At what share of Cd replaced by Zn does the bulk modulus of Cd4Te2SeS (Pmm2) reach 51.1 GPa, to within 0.5 GPa? We answer this with PBE calculations in VASP. Since calculations could be done at 0, 25, 50, 75 and 100 % only, the question must be answered among these values.

At 0 %, the starting point, the result is 41.4 GPa.

The first run used a setting at the end of the available range, and its result was too low. Only settings on one side therefore remain, and the next to try is 50 %, which gives 45.6 GPa.

We are closer but not there yet. Going further, to 75 %, yields 48.4 GPa.

The linear estimate from the last two runs is about 99 %. The nearest setting we can use is 100 %, giving 51.4 GPa.

The result is therefore acceptable and no further runs are needed.